At which biaxial strain in the (001) plane does the volume per atom of GaB5P6 (Cm) come to 13.465 Å³, within 0.030 Å³? We answer this with calculations using GFN1-xTB in tblite. Calculations were possible only at -0.75, 0, +0.75 and +1.5 %.

We start at 0 %, which gives 13.639 Å³.

The value so far is too high. Since stretching a crystal usually gives it more volume, the next setting should lie on the side that corrects this, so we try −0.75 %, which gives 13.470 Å³. Since the result now agrees with the target within the tolerance, no further runs are needed.